Screening crystals that contain zinc by volume per atom

Question: which of 13 crystals that contain zinc reaches a volume per atom of 24.3 Å³, within 0.8 Å³? I answer it one calculation at a time, with PBE in VASP.

The table gives the known mean atomic mass of every candidate.

\begin{tabular}{lrr}
\hline
candidate & structure & mean atomic mass (u) \\
\hline
Mg3Zn5Te8 & Pm & 88.8 \\
LaZn4Cr & P-62m & 75.4 \\
Ca4ZnO5 & I4/mmm & 30.6 \\
CaZnO2 & Cm & 34.4 \\
Zn6HgTe7 & R3m & 106.1 \\
MgZnPI & P3m1 & 61.9 \\
Zn3CdTeS3 & Pmm2 & 66.5 \\
Mg2ZnHgTe4 & R3m & 103.1 \\
ScZn3Ag4 & Im-3m & 84.1 \\
ZnTe & P6\_222 & 96.5 \\
Zn2GeP2Cl2 & C2 & 48.0 \\
Zn4GeSn3O12 & Cm & 44.1 \\
ScZn8Ni4 & I4/mmm & 61.8 \\
\hline
\end{tabular}

Among crystals that contain zinc, a higher mean atomic mass has mostly gone with a larger volume per atom in earlier results. This guides my choice. First candidate: MgZnPI. Result: 29.4 Å³. The result is above the target, so the next pick has a lower mean atomic mass. That is Zn2GeP2Cl2, with 48.0 u, and it gives 24.5 Å³. This is the crystal I was looking for.